Among crystals of space group P3m1 that contain germanium, a crystal with the wanted density of states near the Fermi level

We are looking among 10 crystals of space group P3m1 that contain germanium for one with a density of states near the Fermi level of 0.85 states/eV per atom, to within 0.03 states/eV per atom. Each candidate is calculated separately with PBEsol in VASP 6.6.1. The following table collects the volume per atom of the candidates from earlier calculations.

```
candidate	volume per atom (Å³)
Si2Ge3Pb	24.61
MnCrGeP	12.34
Co2Ni2GePb	12.97
GeSn5	32.79
Si2GeSnC2	15.36
Zr2TaGe2C	18.87
Co3Pt2Si3Ge2	14.85
NbGe2Pb2C	21.94
GePb5C4	20.68
SiGePbC	19.73
```

For crystals of space group P3m1 that contain germanium, earlier results show a density of states near the Fermi level that is mostly lower where the volume per atom is larger. We let this guide which candidate to try.

Our first calculation is for GeSn5: 0.10 states/eV per atom. To bring the value up we choose a smaller volume per atom: SiGePbC has 19.73 Å³ and gives 0.13 states/eV per atom. Below target, so we go to Co2Ni2GePb, whose volume per atom is smaller at 12.97 Å³. Result: 0.93 states/eV per atom. Fitting a straight line to the last two results gives an estimated volume per atom of 13.65 Å³. Co3Pt2Si3Ge2, at 14.85 Å³, is the best match left. It yields 0.86 states/eV per atom. The result lies within the tolerance, so this crystal is the one we wanted.